## Matching a target density in SnO (P4/nmm) through the pressure

Using PBEsol in the unnamed plane-wave code, I searched for the pressure at which SnO (P4/nmm) has a density of 7.7 g/cm³, within 0.1 g/cm³. The available runs are at -1, 0, 5 and 7.5 GPa, and computing at any other setting was not possible.

At -1 GPa, the first calculation comes out at 6.7 g/cm³.
Given that pressure raises the density and that the result is too low, 0 GPa is next. That run returned 6.9 g/cm³.
Drawing a straight line through the last two points puts the target near 4.0 GPa. At 5 GPa, the closest setting available, the result is 7.5 g/cm³.
A straight line through the last two runs reaches the target at about 6.7 GPa. The nearest available setting is 7.5 GPa, which gives 7.7 g/cm³.
Close enough: the result is within tolerance, and four runs were needed in total.